For Bi3SbTe3S3 (Cm), the share of S replaced by Se required for a band gap of 0.54 eV within 0.01 eV is located by successive PBE+D3(BJ) runs in VASP 6.6.1. Calculations are available only at the following settings: 0, 33.3, 66.7 and 100 %.

The search starts at 66.7 %, giving 0.34 eV. Since the value is too low and its dependence on the setting is unknown, a second point at 33.3 % is calculated: 0.54 eV. The target of 0.54 eV is thus reached within tolerance after two runs.